This search covered 15 crystals that contain aluminium and sought a band gap of 0.90 eV, within 0.20 eV. Each candidate was calculated individually with HSE06 using the unnamed plane-wave code. All calculations used structures previously relaxed with r2SCAN.

The table below gives the known mean atomic mass of each candidate.

| candidate | structure | mean atomic mass (u) |
|---|---|---|
| TiAlWMo | P4mm | 88.66 |
| Al6As5P | Cm | 47.29 |
| Al2InAsP2 | Imm2 | 50.94 |
| Al2InB3Sb6 | Cm | 77.65 |
| AlGa2InAs2N2 | Cm | 57.39 |
| BaNb2Al2Pb3O12 | I4mm | 59.53 |
| Sc3AlInN5 | R3m | 34.67 |
| ScAlO3 | P4/mbm | 23.99 |
| Sc2AlIn2N5 | C2/m | 41.66 |
| Hf2Al3Ni | R-3m | 82.77 |
| AlAgHg2Te4 | I-42m | 130.80 |
| Al7Pt | Fm-3m | 47.99 |
| LiAlTe2 | I-42d | 72.28 |
| AlCd2AgTe4 | P1 | 108.76 |
| Al6AsN5 | P31m | 25.57 |

For crystals that contain aluminium, earlier results indicated that the band gap was mostly smaller when the mean atomic mass was higher. The choice of candidates followed this trend.

The first candidate was LiAlTe2, with a calculated band gap of 3.13 eV.

To lower the result, we selected AlCd2AgTe4, whose mean atomic mass of 108.76 u was higher, and obtained 1.00 eV.

The result met the target of 0.90 eV within the tolerance, and this crystal was taken as the one sought.